Which of 10 films that contain magnesium has a band gap of 2.11 eV, within 0.08 eV? We calculate the band gap with PBE in VASP, one candidate at a time.

Earlier calculations give the mean nearest-neighbour distance for every candidate, as shown in the following table.

```
candidate      crystal structure    film  mean nearest-neighbour distance (Å)
Ca6MgAu(100)                C2/m   5.9 Å                               3.1449
BaSrMg2(010)                  Cm   6.1 Å                               3.3058
MgNi2Sn(110)             Heusler   8.7 Å                               2.6034
MgZnO2(100)                 C2/m   6.4 Å                               2.1218
MgGeN2(010)               Pna2_1  13.3 Å                               1.9017
NaMgAs(001)               P4/nmm  21.6 Å                               2.8325
KMgSb(100)                P4/nmm  14.5 Å                               3.1078
MgCdO2(110)               P4/mmm  11.5 Å                               2.2096
MgSiP2(10-10)               R-3m   4.1 Å                               2.3964
MgZn3O4(010)                  Cm   8.2 Å                               1.9435
```

A useful pattern from earlier results: among films that contain magnesium, a larger mean nearest-neighbour distance mostly comes with a smaller band gap. We will use this as a guide.

Starting with Ca6MgAu(100), we get a band gap of 0.00 eV. Since the value falls short, we look for a smaller mean nearest-neighbour distance. MgGeN2(010) has 1.9017 Å, and its result is 2.11 eV. We are now close enough to the target of 2.11 eV, and this crystal is the one we wanted.